The question in this section is which of 11 point defects in crystals that contain tantalum has a change in volume per atom of 0.955 %, to within 0.090 %. The change in volume per atom was calculated one candidate at a time with rVV10 in the unnamed plane-wave code. The following table shows the distance to the site's neighbours of each candidate, which was obtained in earlier calculations.

| candidate | crystal structure | defect | mean distance to neighbours (Å) |
|---|---|---|---|
| TaMnTe2Se2 | P-6m2 | Pb-doped, cell of 24 atoms | 3.038 |
| TaWSe3S | P3m1 | Fe-doped, cell of 24 atoms | 2.471 |
| TaSn2Se4S2 | P3m1 | N-doped, cell of 36 atoms | 2.056 |
| Ta2Sn3Se10 | C2/m | Bi-doped, cell of 30 atoms | 2.918 |
| TaSe2 | R3m | Sb-doped, cell of 24 atoms | 2.855 |
| Hf3TaTeSe7 | P3m1 | Nb-doped, cell of 48 atoms | 2.691 |
| TaMoTeSe3 | P3m1 | Nb-doped, cell of 24 atoms | 2.708 |
| Hf4TaTe4S6 | P-3m1 | Cl-doped, cell of 60 atoms | 2.675 |
| TaS2 | R-3m | Sc-doped, cell of 24 atoms | 2.537 |
| Ta2W2TeS7 | P3m1 | Nb-doped, cell of 48 atoms | 2.629 |
| Hf2TiTaSe8 | C2/m | P-doped, cell of 36 atoms | 2.507 |

The choice of candidates was guided by earlier results for point defects in crystals that contain tantalum, in which a larger distance to the site's neighbours is mostly accompanied by a larger change in volume per atom.

The search started with Fe-doped TaWSe3S, giving a change in volume per atom of -0.609 %. As this is too low, a crystal with a larger distance to the site's neighbours was needed, and Nb-doped TaMoTeSe3, at 2.708 Å, gives 0.930 %. This lies close enough to the target of 0.955 %, so the search ended with this crystal after two runs.